This section determines the strain along [110] under uniaxial stress at which the transverse strain of HfO2 (P4_2/nmc) reaches 0.36 %, within 0.03 %. The answer is obtained from PBEsol calculations in VASP 6.6.1. The available runs are restricted to the settings -1.6, -0.8, +0.8 and +1.6 %.

A first calculation at +1.6 % gives −0.29 %.

It is known that a crystal that is stretched in one direction usually shrinks across it. With the present value too low, the appropriate next setting is −0.8 %, and it gives 0.17 %.

A linear estimate from the last two runs places the target near −1.79 %. The closest setting available, −1.6 %, yields 0.35 %.

The value is within the tolerance of the target, so the search stops here, after three runs in total.